# Controlling the Fermi velocity of InAuPd2 (Heusler) with the pressure

Our aim is a Fermi velocity of 9.32 ×10⁵ m/s for InAuPd2 (Heusler), within 0.02 ×10⁵ m/s, by choosing the pressure. We find the right setting through LDA calculations done with GPAW. The settings open to us are limited to 0, 2.5, 5 and 10 GPa, so only these can be considered.

The first run, at 0 GPa, gives 9.14 ×10⁵ m/s. Since the first run sat at an extreme setting and gave too low a value, only one direction is left to search. The next run used 2.5 GPa. It gave 9.23 ×10⁵ m/s. Fitting a straight line to the last two points, we expect the target at roughly 5.0 GPa. The closest available choice, 5 GPa, yields 9.32 ×10⁵ m/s. Since this falls within the tolerance, the search ends after three runs.